Screening crystals that contain potassium for a required mean nearest-neighbour distance

We look among 11 crystals that contain potassium for one with a mean nearest-neighbour distance of 2.1398 Å, to within 0.0600 Å. Each candidate is calculated separately with PBEsol in VASP. Each candidate's mean atomic mass is known beforehand and appears in the table below.

| candidate | mean atomic mass (u) |
|---|---|
| KC (I4_1/acd) | 26 |
| K3Sb (P6_3/mmc) | 60 |
| CsKSnCl6 (P4/nmm) | 56 |
| RbKCd2F6 (Fm-3m) | 46 |
| K5Sr2Sb3 (I4/mmm) | 74 |
| KH2ClO (Cmcm) | 19 |
| KNaTeO3 (P3) | 40 |
| K4HgCS (R3m) | 57 |
| CsKNb2O6 (R3m) | 45 |
| KSnI2Br (Amm2) | 98 |
| Rb2K2Br2O (I4/mmm) | 61 |

In earlier results for crystals that contain potassium, candidates with a higher mean atomic mass mostly showed a larger mean nearest-neighbour distance. That trend guides the selection here.

We start with K4HgCS. It gives 2.7030 Å.

Since the value is too high, the next choice is KNaTeO3, whose mean atomic mass of 40 u is lower. It yields 2.1069 Å.

That result is within the tolerance, so this crystal is the one sought.